Using r2SCAN in GPAW 26.7.0, we looked for the pressure at which the lattice parameter a of Li3Sb (Fm-3m) equals 6.475 Å to within 0.010 Å. The settings open to us are 0, 1.5, 3 and 4.5 GPa, and no runs are possible in between.

At 3 GPa, the first calculation yields 6.394 Å. Our current value is too low. Physics points the way here: pressure usually shortens the lattice parameters. Following that, we moved to 0 GPa and obtained 6.562 Å. The linear estimate from the last two runs is about 1.6 GPa. The closest setting we can use is 1.5 GPa, which yields 6.472 Å. This meets the tolerance, and the search is finished.